**Adjusting biaxial strain in the (0001) plane to set the in-plane stress of Mg2In3Ag3 (P-6m2)**

For Mg2In3Ag3 (P-6m2), the biaxial strain in the (0001) plane giving an in-plane stress of -1.76 GPa, within 0.20 GPa, was sought. The runs used PBE in GPAW 26.7.0. Runs were available for -2.4, -1.2, +1.2 and +2.4 %, and only for these.

The first run, at -1.2 %, gave -0.91 GPa. It is known that more stretching needs more tensile stress. With the value too high, -2.4 % was chosen next and gave -1.67 GPa. This lay close enough to -1.76 GPa, and the search was ended after two runs.